The pressure is to be found at which ZrTi9Ge6 (Amm2) has a lattice parameter c of 7.3738 Å, within 0.0070 Å. Calculations are done with r2SCAN in GPAW. Only the settings 0, 3, 6 and 9 GPa can be used for runs.

The first run is made at 6 GPa. Result: 7.4184 Å. The value so far is too high. Since pressure usually shortens the lattice parameters, 9 GPa was run next. It gave 7.3769 Å. This is close enough to the target. The search was completed in two runs.